For HgPb2Se3 (P-3m1), the pressure is sought at which the lattice parameter c equals 10.365 Å, with a tolerance of 0.020 Å. The values are obtained from calculations with MACE-MPA-0 in MACE. Calculations can be performed only at the following settings: 0, 1.5, 3 and 6 GPa.

The starting point is 0 GPa, which gives 10.477 Å. The result so far is too high. The relation that pressure usually shortens the lattice parameters determines the side on which the search continues, and the calculation at 1.5 GPa yields 10.372 Å. The value falls within the accepted tolerance, which brings the search to an end after two runs.